Using Quantum ESPRESSO and PBEsol, we sought the biaxial strain in the (001) plane at which the minimum direct gap of HfTi3O8 (Pm) comes to 3.13 eV, with a tolerance of 0.02 eV. The calculations are limited to -2, -1, 0, +1 and +2 %.

Starting at 0 %, we obtain 3.17 eV. Since the value is too high and one run leaves the direction open, we test +2 % and get 2.94 eV. As the target falls between the results for 0 % and +2 %, the run at +1 % is next, with 3.07 eV. The search ends without a match. The target, 3.13 eV, lies between the results for the neighbouring settings 0 % and +1 %, yet both miss it by more than the tolerance. 0 % comes closest, at 3.17 eV. Linear interpolation puts the target near +0.4 %.